We want to find the strain along [001] under uniaxial stress at which the volume per atom of CuPt3 (Pmmm) comes to 15.00 Å³, to within 0.01 Å³, using PBE calculations in CP2K 2026.2. The setup allows runs at -2.4, -1.2, 0, +1.2 and +2.4 % only, and nothing in between.

The search begins at 0 %, with a result of 14.93 Å³.

Our current value was too low. Physics helps here: stretching a crystal usually gives it more volume. That fixes the side of the next setting, +2.4 %, and the run there gave 15.00 Å³. That result falls inside the tolerance, and the search ends after two runs.